Finding the share of Sb replaced by P that gives GaSb (zinc blende) the wanted mean nearest-neighbour distance

In this exercise, the share of Sb replaced by P is varied until the mean nearest-neighbour distance of GaSb (zinc blende) lies within 0.010 Å of 2.437 Å. The mean nearest-neighbour distance is calculated with LDA in CP2K. Runs can only be set up at the following settings: 0, 25, 50, 75 and 100 %.

At 100 %, the first run gives 2.339 Å. Since the starting setting was an extreme one and its result came out too low, the search can only move in one direction. Trying 50 % gives 2.441 Å. The target of 2.437 Å is now met within the tolerance, and the search is complete.